# Adjustment of the band gap of Mg3ZnO4 (R-3m) by share of Zn replaced by Cd

The question addressed here is what share of Zn replaced by Cd gives Mg3ZnO4 (R-3m) a band gap of 2.767 eV, within 0.050 eV. It is answered by a sequence of PBE calculations in VASP. Calculations are available only at the following settings: 0, 33.3, 66.7 and 100 %.

The first run, at 66.7 %, gives 2.453 eV.

The value is too low, and one run alone does not indicate how the setting should change. A second calculation at 33.3 % yields 2.758 eV. The deviation from the target is within the tolerance, and the search stops here.